This page tracks a search: what strain along [010] under uniaxial stress brings the volume per atom of MgZnSi2N4 (Pc) to 10.85 Å³, to within 0.01 Å³? The calculations use PET-OMat-S in UPET 0.3.1. Only -1.2, 0, +1.2 and +2.4 % are available as settings for the runs.

The first run, at +1.2 %, gives 10.78 Å³. So far the result is too low. We know that stretching a crystal usually gives it more volume, so the next run uses +2.4 % and gives 10.85 Å³. With this result inside the tolerance, the search is complete.